Screening crystals of space group F-43m that contain oxygen for a given effective electron mass

Which of 8 crystals of space group F-43m that contain oxygen has an effective electron mass of 0.34 mₑ, within 0.02 mₑ? The effective electron mass is calculated for one candidate at a time, with r2SCAN in GPAW 26.7.0. The crystal structures had been relaxed with PBEsol before these calculations. Earlier calculations provide the band gap of all candidates. They are collected in the table below.

\begin{tabular}{lr}
\hline
candidate & band gap (eV) \\
\hline
Li5PO & 1.16 \\
Li5BiO & 0.60 \\
CsCaHfNbO6 & 2.94 \\
BaSrZrTiO6 & 2.89 \\
SrCaHfGeO6 & 5.30 \\
BaSrHfTiO6 & 2.96 \\
SnSiO4 & 3.75 \\
KCaZrTaO6 & 3.28 \\
\hline
\end{tabular}

Earlier results for crystals of space group F-43m that contain oxygen suggest a rule. A larger band gap mostly comes with a larger effective electron mass. Candidates were chosen with this in mind. SrCaHfGeO6 is calculated first. Its effective electron mass comes out as 0.89 mₑ. The result is above the target. So the next candidate has a smaller band gap: BaSrZrTiO6, at 2.89 eV. It gives 0.63 mₑ. The result is too high. The next crystal, Li5PO, has a smaller band gap of 1.16 eV. It yields 0.21 mₑ. Of the values computed in three runs, the one for Li5PO (0.21 mₑ) came closest. By those results and the search rule, the wanted crystal should have a band gap between 1.16 eV and 2.89 eV. No untried candidate falls there, so the search ends without a result.